# Mean nearest-neighbour distance of Nb3Sn (Cu3Au type) as a function of pressure

At which pressure does the mean nearest-neighbour distance of Nb3Sn (Cu3Au type) come to 2.975 Å? The answer is found by calculations with PBE in VASP 6.6.1. A deviation of up to 0.002 Å is accepted. The available settings are limited to 0, 1.5, 3 and 6 GPa.

The search starts at 6 GPa. The result is 2.950 Å.

The value so far is too low. Since pressure usually brings the atoms closer together, the next setting is taken from the side this points to. That setting is 1.5 GPa. It gives 2.976 Å.

The result is close enough to the target. The search finishes after two runs.

An interpolation between the runs puts the exact value of 2.975 Å at about 1.67 GPa.